**Which of the crystals with the rock-salt structure has the wanted shear modulus**

We want a crystal with a shear modulus of 57 GPa, to within 6 GPa, from a list of 12 crystals with the rock-salt structure. The calculations, with PET-OMAD-S in UPET, go one candidate at a time. Here is the mean nearest-neighbour distance for each candidate, as found in earlier calculations.

| candidate | mean nearest-neighbour distance (Å) |
|---|---|
| HfN | 2.2485 |
| InAs | 2.8280 |
| HgTe | 2.9996 |
| SrO | 2.5622 |
| LiI | 2.9492 |
| ZrN | 2.2752 |
| CdSe | 2.8152 |
| ScN | 2.2331 |
| YN | 2.4275 |
| LaS | 2.9120 |
| AgBr | 2.8380 |
| YBi | 3.1180 |

For crystals with the rock-salt structure, earlier results suggest a useful rule: where the mean nearest-neighbour distance is larger, the shear modulus is mostly lower. This helps decide which candidate to try.

First in line is HgTe, with a result of 16 GPa. The last result lies below the target, which calls for a smaller mean nearest-neighbour distance. The candidate CdSe, at 2.8152 Å, yields 30 GPa. A linear estimate from the two latest results suggests a mean nearest-neighbour distance of roughly 2.4596 Å. Among those not yet tried, YN is nearest, with 2.4275 Å. Its result is 121 GPa. To bring the value down toward the target, we take SrO, with a larger mean nearest-neighbour distance of 2.5622 Å. Its result is 56 GPa. That result lies within the tolerance, which makes this crystal the one being sought. The search ends after four runs.